### Adjusting biaxial strain in the (10-10) plane to reach a target density in Zr (hcp)

The aim is to find the biaxial strain in the (10-10) plane that brings the density of Zr (hcp) to 6.238 g/cm³, within a tolerance of 0.020 g/cm³. The calculations are carried out with PBE in SIESTA 5.4.2. No settings other than -3, -1.5, 0, +1.5 and +3 % could be computed in this series.

At 0 %, the result was 6.456 g/cm³. It is known that stretching a crystal usually lowers its density. As the present value is too high, the search moved to +1.5 %, which gave 6.354 g/cm³. A straight line through the last two runs reaches the target at about +3.2 %. The nearest available setting, +3 %, gave 6.250 g/cm³. The result agrees with the target of 6.238 g/cm³ within the tolerance, so no further runs are needed. The search took three runs.